Which of 9 crystals of space group Pc has an effective electron mass of 0.539 mₑ, within 0.010 mₑ? We calculate the effective electron mass for one candidate at a time, with PBE in SIESTA. We already know the band gap of every candidate from earlier calculations. Here they are.

```
candidate   band gap (eV)
HfCd2SiN4            1.39
Hf2SiSnO8            2.67
Zn2SiGeN4            2.48
Cd2SiSnN4            0.67
MgCdHg2Te4           0.31
HfGeO4               3.32
Cd2SiGeN4            1.21
Mg2SiGeN4            3.11
Al2CuAgSe4           1.06
```

We draw on earlier results for crystals of space group Pc. In these, a larger band gap mostly means a larger effective electron mass. That steers the choice. The search begins with Al2CuAgSe4, at an effective electron mass of 0.129 mₑ. The result lies below the target. The next candidate needs a larger band gap. We take HfGeO4 (3.32 eV) and get 0.536 mₑ. That matches the target of 0.539 mₑ, and we stop here after two runs.